Task: find the pressure at which the Young's modulus of BAs (zinc blende) reaches 313.3 GPa within 3.0 GPa, using PBEsol calculations in Quantum ESPRESSO 7.5. Runs can be made at 0, 4, 8, 12 and 16 GPa only.

Start at 0 GPa, which gives 296.3 GPa. Since the first run, at an end setting, already gave a value that is too low, only one side is left. Next: 4 GPa, giving 312.4 GPa. The result is close enough to 313.3 GPa, so the search is complete after two runs.